Here the task is to find the biaxial strain in the (001) plane that brings the minimum direct gap of Ba2YNbO6 (Fm-3m) to 3.384 eV, with a tolerance of 0.010 eV. The runs are done with r2SCAN in VASP 6.6.1. For this question I work with the settings 0, +0.8, +1.6 and +2.4 % only, because those are the ones at which a run can be done.

The first run, at 0 %, gives 3.523 eV. My first run used a setting at one end of the range, and the value came out too high. That leaves settings on one side only, so I try +1.6 % next, which gives 3.407 eV.

The last step went the right way but not far enough, so I go on to +2.4 %. This gives 3.354 eV. No available setting works here. The target of 3.384 eV falls between the results of the neighbours +1.6 % and +2.4 %, and neither is within the tolerance. The closest is +1.6 % at 3.407 eV. Interpolating linearly, I would expect the target at roughly +1.95 %.

The table below lists all the runs I have just described, in the order in which I made them.

| strain (%) | minimum direct gap (eV) |
|---|---|
| 0 | 3.523 |
| 1.6 | 3.407 |
| 2.4 | 3.354 |